We search 13 crystals of three elements for a band gap of 2.914 eV, within 0.100 eV, running PW91 in GPAW on a single candidate at each step. The crystal structures come from a prior relaxation with r2SCAN.

We already know the mean atomic mass of each candidate. The values follow.

```
candidate  structure  mean atomic mass (u)
Ga2HgS4         Ama2                    67
Si2GeSn         P3m1                    62
TlBiS2          R-3m                   119
Bi2SeO2       I4/mmm                   106
Hf4CN2          Cmme                   108
ScAuGe        P6_3mc                   105
TiNbSe4       Pmn2_1                    76
SnSiO4            C2                    35
ScInO3           R32                    42
AlIn3Sb4          Cm                   107
Pb2TeO5         C2/m                    78
Ta2Al5Pt      P4/mmm                    86
YInN2           R-3m                    58
```

For crystals of three elements, earlier results indicate that the mean atomic mass and the band gap mostly move in opposite directions. The search therefore picks candidates by their mean atomic mass.

For the first candidate, TiNbSe4, the calculation yields a band gap of 0.000 eV.

The result lies below the target. We move to a lower mean atomic mass and take ScInO3 (42 u), which yields 2.941 eV.

The search therefore ends with this crystal as the one sought.